The aim was to find the strain along [1-100] under uniaxial stress at which the mean nearest-neighbour distance of Sn2PbS3 (P-3m1) reached 2.9503 Å, within 0.0010 Å. Calculations with optPBE-vdW in VASP 6.6.1 were used. Runs were possible only at -2.25, -1.5, -0.75 and 0 %.

Run 1 was made at 0 % and gave 2.9574 Å. The last value came out too high. As stretching a crystal usually moves its atoms apart, the appropriate side was clear, and -0.75 % produced 2.9501 Å. The result fell inside the tolerance, so no further runs were made. The search took two runs.